Which biaxial strain in the (100) plane gives ZrHf3O8 (I-42m) the wanted density

The task is to find the biaxial strain in the (100) plane at which ZrHf3O8 (I-42m) has a density of 9.182 g/cm³, to within 0.030 g/cm³. The calculations use PBE in Quantum ESPRESSO. Only the settings -1.5, 0, +1.5 and +3 % are available for runs.

A first run at -1.5 % returns 9.398 g/cm³. The value so far is too high. Since stretching a crystal usually lowers its density, the next run uses +1.5 %. It gives 8.954 g/cm³. A straight line through the last two points hits the target at about 0.0 %. At 0 %, the closest available, we obtain 9.171 g/cm³. The result lies within the tolerance, and the target of 9.182 g/cm³ is met after three runs.

The table gives each of these runs in the order in which they were carried out.

```
strain (%)  density (g/cm³)
-1.5                  9.398
1.5                   8.954
0                     9.171
```